Objective: find the biaxial strain in the (10-10) plane at which the mean nearest-neighbour distance of SiC (P6_3mc) reaches 1.8811 Å within 0.0010 Å. Each run is a PET-OMat-S calculation in UPET. Runs are available only at the following settings: -1, 0, +1 and +2 %.

The initial calculation at 0 % yields 1.8945 Å.

As stretching a crystal usually moves its atoms apart, a value that is too high indicates on which side to continue. The next run uses -1 % and yields 1.8816 Å.

The search is terminated: the tolerance is satisfied after two runs.